The question was which share of Zn replaced by Ga gave Zn2TeS (R3m) a distance to the site's neighbours of 2.489 Å, within 0.001 Å. It was answered with calculations using SevenNet-l3i5+D3(BJ) in SevenNet 0.13.0. The set of settings at which runs could be made was restricted to 0, 7.14, 12.5 and 25 %.

At 25 %, the first run gave 2.570 Å. A value that was too high came from the first run, which had used the setting at the end of the range. The search therefore continued with 12.5 % on the only side left, and this run gave 2.530 Å.

The change was in the right direction but too small. A run further on, at 7.14 %, gave 2.491 Å. Continuing in the same direction, the next run was made at 0 %. The result was 2.489 Å. This was within the tolerance of the target, and the search ended after four runs.